Which of the crystals of two elements reaches a target effective hole mass

To identify which of 13 crystals of two elements has an effective hole mass of 0.9 mₑ within 0.1 mₑ, we calculate the candidates one at a time with r2SCAN in VASP 6.6.1.

We collect the band gap of the candidates, taken from earlier calculations, in the following table.

```
candidate  structure  band gap (eV)
Si5Sn           Imm2           0.50
Y2O3          P2_1/m           3.34
SnO2          rutile           1.73
Si3Ge           Pmm2           0.66
Ga7Te10          R32           1.16
Si3P4          P-43m           0.63
ZnF2          P6_222           4.82
Si13Ge            Cm           0.76
TiO2            C2/m           3.19
CsI        rock salt           4.46
MnO2          P4_2nm           1.05
MgTe2           Pa-3           1.38
SnS             Cmcm           0.46
```

Among crystals of two elements, a larger band gap mostly goes with a larger effective hole mass in earlier results. We use this trend to choose the next candidate.

A first calculation for Si13Ge gives 0.2 mₑ. The value falls short of the target, and we choose SnO2, whose band gap is larger at 1.73 eV. It gives 1.4 mₑ. A linear estimate from the last two points suggests a band gap near 1.33 eV. The closest remaining candidate is MgTe2, at 1.38 eV, giving 0.6 mₑ. Search terminated without result. From the results so far and the search rule, the sought crystal should have a band gap between 1.38 eV and 1.73 eV. None of the untried candidates falls in this interval. Closest value obtained: 0.6 mₑ, for MgTe2.